# Locating the share of Al replaced by Y that yields a desired band gap for AlCuO2 (R-3m)

At which share of Al replaced by Y does the band gap of AlCuO2 (R-3m) reach 2.4 eV, within 0.1 eV? We answer this with PBEsol calculations in VASP. Runs can be carried out only at 0, 33.3, 66.7 and 100 %, with no intermediate settings.

Starting from 33.3 %, the calculation gives 2.0 eV. With the result below the target and only one point available, a run at 0 % tests the direction. It returns 1.9 eV. Since the value moved away from the target, the search turns to 100 %, which returns 2.6 eV. A straight line through the last two runs reaches the target at about 71 %. The nearest available setting, 66.7 %, gives 2.3 eV. This lies within the tolerance, and the search ends after four runs.